## A worked search: refractive index at 589 nm with excitons across crystals of three elements

Which crystal should we pick? The candidates are 15 crystals of three elements. The goal is a refractive index at 589 nm with excitons of 1.52, within 0.03. We compute the refractive index at 589 nm with excitons of each candidate separately, with G0W0+BSE in VASP. The structures used here were not relaxed with the same method. They had been relaxed with r2SCAN first. From earlier calculations, we have the following values of energy of the first bright exciton.

```
candidate          first bright exciton (eV)
TiZnO3 (R-3)                             4.9
HfSnS4 (I-4)                             3.0
HfZnO3 (R-3)                             5.5
Li2ZrF6 (P-31m)                          8.5
LiYS2 (I-42d)                            4.3
WSnO5 (C2)                               3.9
BaTiF6 (R-3m)                            6.3
BaWO4 (I4_1/a)                           5.2
Ti3GeO8 (P-4m2)                          4.8
SbNO (Cc)                                2.7
CaTiO3 (R3c)                             4.6
LiAlO2 (I4_1/amd)                        8.9
TiGeO4 (F-43m)                           5.3
CaWO4 (I4_1/a)                           5.0
CdTiO3 (R3c)                             3.9
```

Among crystals of three elements, a higher energy of the first bright exciton mostly goes with a lower refractive index at 589 nm with excitons. This guides our choice.

We begin with CaWO4. Its calculated refractive index at 589 nm with excitons is 2.03. Too high, so the next pick has a higher energy of the first bright exciton. That is Li2ZrF6, at 8.5 eV, and it comes out at 1.52. This crystal is the one we were looking for.